We used UPET with PET-OMAD-S to work out which share of Ga replaced by B gave GaAs (zinc blende) a maximum zone-centre vibration frequency of 658.2 cm⁻¹, allowing 20.0 cm⁻¹ either way. Only the settings 0, 25, 50, 75 and 100 % are admissible for the calculations.

We opened with a run at 25 %. It returned 511.6 cm⁻¹.

That was too low, and from one run we could not tell which way to move, so we ran a second one at 75 %. It gave 646.2 cm⁻¹. That landed within the tolerance, which ended the search.